Calculations at the PBE level in CP2K 2026.2 were used to locate the share of Zr replaced by Hf at which Zr3Si3N8 (R3) attains a band gap of 2.76 eV, to within 0.03 eV. Structural relaxation preceded these calculations and was done with PBEsol. Runs can be carried out only at 0, 33.3, 66.7 and 100 %, with no intermediate settings.

We began at 33.3 %, which yields 2.58 eV. With the value below the target and only one point available, we added a run at 66.7 %, which yields 2.70 eV.

This moves toward the target without reaching it, and the next run, further on at 100 %, yields 2.84 eV. Between the neighbouring settings 66.7 % and 100 %, the result passes through the target of 2.76 eV, yet neither of them lies within the tolerance. The setting 66.7 % comes closest, giving 2.70 eV, and a straight line between the two results reaches the target at about 81 %.